Among 13 crystals that contain indium, one with a mean nearest-neighbour distance of 2.690 Å, within 0.020 Å, is to be found. Candidates are calculated one at a time with r2SCAN in the unnamed plane-wave code.

For guidance, the already known mean atomic mass of every candidate is tabulated below.

| candidate | structure | mean atomic mass (u) |
|---|---|---|
| GaIn2As2P5 | R3m | 60 |
| Ga3InB2P6 | C2 | 44 |
| AlGaIn2P4 | P3m1 | 56 |
| InAu | P-3m1 | 156 |
| GaIn3P4 | Cm | 67 |
| In2SeS2 | Cc | 75 |
| InMo3 | P4/mmm | 101 |
| Ba2TaInO6 | Fm-3m | 67 |
| GaIn3S4 | Cmmm | 68 |
| InCuSeS | C2 | 72 |
| Ti4InSnC2 | P-6m2 | 56 |
| SrIn2 | P6_3/mmc | 106 |
| GaIn3As4 | P-43m | 89 |

Among crystals that contain indium, a higher mean atomic mass has mostly gone with a larger mean nearest-neighbour distance in earlier results. The choice is guided by this.

First candidate: In2SeS2. Result: 2.493 Å.

To bring the result up, GaIn3As4 is calculated next, with a higher mean atomic mass of 89 u. It gives 2.544 Å.

Below target, so the next candidate has a higher mean atomic mass: InMo3 at 101 u, giving 2.746 Å.

The search ends without a match. From the results so far and the rule of the search, the wanted crystal should have a mean atomic mass between 89 u and 101 u, but none of the untried candidates falls in that range. The closest result was that of InMo3, at 2.746 Å.